Minimum direct gap of SiO2 (rutile) as a function of pressure

The aim is to find the pressure at which SiO2 (rutile) has a minimum direct gap of 4.89 eV, within 0.02 eV. Method: PBE in SIESTA. Calculations can be done at 0, 2.5, 5 and 7.5 GPa and at no other setting.

At 0 GPa the result is 4.76 eV. Starting at the extreme setting left a value that is too low. Every remaining setting lies on one side. The next run uses 5 GPa and gives 5.04 eV. By a straight line through the last two points, the target lies at about 2.3 GPa. 2.5 GPa is the nearest setting and gives 4.90 eV. Close enough to the target. Search finished after three runs.